The aim is the biaxial strain in its plane that brings the film height of Al2SeS (single layer) to 4.706 Å, within 0.010 Å. Calculations with PET-MAD-S 1.6 in UPET answer this. The accessible settings are limited to 0, +1.5, +3 and +6 %.

The calculation at 0 % comes first and gives 4.914 Å. The value from the first run, made at an extreme setting, exceeds the target. The search therefore moves to the settings on one side, starting with +3 %, which gives 4.809 Å. A linear estimate from the last two runs puts the target at about +5.9 %. The nearest setting available is +6 %, which gives 4.701 Å. The target of 4.706 Å is thus met within tolerance, after three runs.